This search looks for a crystal among 12 crystals of three elements whose volume per atom comes to 15.2 Å³, to within 0.7 Å³. Each is calculated in turn with PBE in VASP. The table lists the known mean atomic mass of each candidate.

```json
[
  {"candidate": "GePb3C2", "structure": "P2_1", "mean atomic mass (u)": 119.71},
  {"candidate": "MnPdSb", "structure": "I-4m2", "mean atomic mass (u)": 94.37},
  {"candidate": "Nd4MnCd", "structure": "F-43m", "mean atomic mass (u)": 124.05},
  {"candidate": "Nb4Mn4As7", "structure": "Fmm2", "mean atomic mass (u)": 74.39},
  {"candidate": "Hf3Ge3N8", "structure": "Imm2", "mean atomic mass (u)": 61.82},
  {"candidate": "BaVBi2", "structure": "I4/mmm", "mean atomic mass (u)": 151.56},
  {"candidate": "Zr2NiP", "structure": "P2_1/m", "mean atomic mass (u)": 68.03},
  {"candidate": "La2SmCo11", "structure": "Immm", "mean atomic mass (u)": 76.89},
  {"candidate": "GaAuTe2", "structure": "P3m1", "mean atomic mass (u)": 130.47},
  {"candidate": "Ti6CoAs4", "structure": "C2/m", "mean atomic mass (u)": 58.71},
  {"candidate": "La2SO2", "structure": "P-3m1", "mean atomic mass (u)": 68.38},
  {"candidate": "LaHf3Bi5", "structure": "P-62m", "mean atomic mass (u)": 191.03}
]
```

Among crystals of three elements, earlier results link a higher mean atomic mass to a larger volume per atom in most cases. The search uses this to pick the next candidate. Run 1, La2SmCo11: 16.2 Å³. Result too high. Next candidate La2SO2, mean atomic mass 68.38 u, lower than before. Result 19.9 Å³. La2SO2 moves away from the target despite its mean atomic mass. The rule of thumb is only rough. Result too high. Next candidate Ti6CoAs4, mean atomic mass 58.71 u, lower than before. Result 15.7 Å³. The result is close enough to 15.2 Å³, so this crystal is the one. Search finished.